Among 9 crystals of space group P1 that contain tellurium, one was sought with a minimum direct gap of 0.305 eV, within 0.040 eV. The PBEsol calculations, run in VASP 6.6.1, took one candidate at a time.

Below are the candidates together with their formation energy, as found in earlier calculations.

```
candidate    formation energy (eV/atom)
Ga2TeSe2                          -0.45
Zn2HgTe3                          -0.20
Ge2SnTe2Se                        -0.19
AlGaIn2Te6                        -0.28
Ge2PbTe2Se                        -0.20
ZnBe2Cd3Te6                       -0.34
Ge6Te5S                           -0.11
TeSe5                              0.00
Al2TeSe2                          -0.65
```

The choice of candidates drew on a pattern seen earlier in crystals of space group P1 that contain tellurium: where the formation energy was higher, the minimum direct gap was mostly smaller.

The first candidate was Ga2TeSe2, with a minimum direct gap of 1.066 eV.

Since the value was above the target, Zn2HgTe3 was tried next, with a higher formation energy of -0.20 eV/atom. The result was 0.305 eV.

The match was close enough to 0.305 eV, and the search among the crystals ended with this one.